## A wanted density for Hf2GeSnO8 (Cmmm): finding the right biaxial strain in the (010) plane

For Hf2GeSnO8 (Cmmm), a density of 7.953 g/cm³ is wanted, with a tolerance of 0.020 g/cm³. The biaxial strain in the (010) plane is changed from run to run, and the density is calculated each time with PET-MAD-S 1.6 in UPET 0.3.1. The choice of settings is limited, since a run can be set up only at -1.5, -0.75, 0, +0.75 and +1.5 %.

A value of 8.069 g/cm³ is found in the first run, which is made at 0 %.

A value that is too high has been obtained. As stretching a crystal usually lowers its density, the next run is made at +0.75 %. This run yields 7.964 g/cm³. This is within the tolerance, so the search is complete.